Among 12 crystals that contain lead, we look for a crystal whose minimum direct gap equals 0.4 eV within 0.1 eV. Each candidate is calculated in turn with LAK in VASP. Before these calculations, the crystal structures are relaxed with PBEsol.

We list the known mean atomic mass of all candidates below.

\begin{tabular}{lr}
\hline
candidate & mean atomic mass (u) \\
\hline
Pb6Te3Se2S (C2/m) & 151 \\
BaTi2PbO6 (P4/mmm) & 54 \\
Pb5Te2Se2S (R3m) & 148 \\
SrZrHfPbO6 (F-43m) & 66 \\
Pb2TeO5 (C2/c) & 78 \\
SnPb4S5 (I4/mmm) & 111 \\
TiSnPb2O6 (P4mm) & 68 \\
ZrPbSeO2 (P4/mmm) & 82 \\
SrSiGePbO6 (Pmmm) & 49 \\
CaPb3Se2S2 (P4/mmm) & 110 \\
ZnPbSeS (P3m1) & 96 \\
PbH2 (Pnma) & 70 \\
\hline
\end{tabular}

Among crystals that contain lead, a higher mean atomic mass mostly goes with a smaller minimum direct gap in earlier results. We use this trend to choose the next candidate. The search begins with PbH2, which yields 1.7 eV. The value exceeds the target, and we choose SnPb4S5, whose mean atomic mass is higher at 111 u. It gives 0.4 eV. This crystal therefore matches the target of 0.4 eV, and the search stops after two runs.